### Tuning the maximum zone-centre phonon frequency without LO shift of Sc2GaN3 (Immm) through the pressure

We ask at which pressure the maximum zone-centre phonon frequency without LO shift of Sc2GaN3 (Immm) reaches 579 cm⁻¹ within 3 cm⁻¹, and answer this with PBE calculations in VASP 6.6.1. We compute this quantity only at 0, 5, 10 and 20 GPa.

Starting at 20 GPa, we obtain a value of 643 cm⁻¹. The search starts at one end of the range, where the value turns out too high. The remaining settings all lie on one side, and the run with 10 GPa returns 613 cm⁻¹.

Drawing a straight line through the two latest results places the target at about -1.3 GPa. At the nearest setting, 0 GPa, we find 578 cm⁻¹. This result lies within the tolerance, and the search ends.